# Finding the pressure at which ZrHfSe2O2 (Pmm2) reaches a target lattice parameter c

The question is at which pressure the lattice parameter c of ZrHfSe2O2 (Pmm2) reaches 7.43 Å, within 0.01 Å. This can be answered with calculations using PBEsol in CP2K. Runs can be set up at 0, 2, 4, 6 and 8 GPa, but not at any setting other than these.

At 2 GPa the result is 7.53 Å. Here it helps to recall that pressure usually shortens the lattice parameters. The value is currently too high, so the next run uses 6 GPa and gives 7.43 Å. That falls within the tolerance around the target, which ends the search.